# The strain normal to the plane of W2Mo2SeS7 (Cm) as a function of biaxial strain in the (100) plane, with a search for a target value

At which biaxial strain in the (100) plane does the strain normal to the plane of W2Mo2SeS7 (Cm) reach -0.39 %, within 0.08 %? I answer this with PBE+D3(BJ) calculations in the unnamed code. Only the settings -2.4, -1.2, +1.2 and +2.4 % can be calculated here.

The first run, at -1.2 %, gives 0.43 %.

So far the result is too high, and a crystal that is stretched in a plane usually gets thinner across it. I therefore tried +2.4 % next and got -0.79 %.

From a straight line through the last two points, the target should lie at about +1.2 %. The closest setting I can use is +1.2 %, and it gives -0.40 %.

With this, the search is done. The result is within the tolerance, and it took three runs.

The following table gives every run from the steps above, listed in the order I ran them.

| strain (%) | normal strain (%) |
|---|---|
| -1.2 | 0.43 |
| 2.4 | -0.79 |
| 1.2 | -0.40 |